Finding the biaxial strain in the (100) plane that gives Ti2CN (Pmm2) the volume per atom we want

This example shows how to search for the biaxial strain in the (100) plane that brings the volume per atom of Ti2CN (Pmm2) to 10.54 Å³, within 0.03 Å³. Each run is a PBE calculation in GPAW. Only the following settings are available for the runs: -1.2, 0, +1.2 and +2.4 %.

A first run at 0 % returns 10.34 Å³. At the moment the value is too low. It helps to recall that stretching a crystal usually gives it more volume. Following this, we choose +2.4 %, and the result is 10.74 Å³. The last two runs define a straight line, which crosses the target near +1.2 %. The closest setting on offer is +1.2 %. It gives 10.54 Å³. This is near enough to 10.54 Å³, so we stop after three runs.